The task is to find, among 10 crystals that contain antimony, one whose volume per atom equals 27.04 Å³ within 0.50 Å³. Each candidate is calculated in turn with VASP at the rSCAN level.

For each candidate, the mean atomic mass is available in advance, as shown below.

| candidate | mean atomic mass (u) |
|---|---|
| AlGa2Sb3 (I-4m2) | 88.6 |
| AlInSbN (R3m) | 69.4 |
| InAlSb2 (R3m) | 96.3 |
| AlIn2Sb3 (I-4m2) | 103.7 |
| In2B3Sb4P (R3m) | 78.0 |
| GeSb2S4 (I-4m2) | 63.5 |
| Ga2SbAs3 (P3m1) | 81.0 |
| Ag6SbPS6 (R3) | 70.9 |
| GeBiSbSe4 (I-4m2) | 102.8 |
| RbCdSb (P4/nmm) | 106.5 |

For crystals that contain antimony, a larger volume per atom has mostly been found together with a higher mean atomic mass in earlier results, and candidates are chosen on this basis. Starting with InAlSb2, the result is 32.29 Å³. As the value lies above the target, Ga2SbAs3 is selected, having a lower mean atomic mass of 81.0 u. It gives 26.68 Å³. This is the crystal that was sought, and the search ends after two runs.